### Strain along [001] under uniaxial stress needed for a given mean nearest-neighbour distance in ScAlN2 (C2/m)

Calculations with PBE, run in CP2K, were used to find the strain along [001] under uniaxial stress that brings the mean nearest-neighbour distance of ScAlN2 (C2/m) to 2.0848 Å, allowing a deviation of 0.0010 Å. Calculations for this entry are available only at -3, -2, -1 and 0 %.

At 0 %, the starting point, the calculation yields 2.1059 Å. The value so far is too high, and since stretching a crystal usually moves its atoms apart, the next setting to try is -1 %, which gives 2.1044 Å. Still short of the target after a step in the right direction, the next run goes on to -3 % and gives 2.0848 Å. This meets the target of 2.0848 Å within the tolerance, and the search is complete.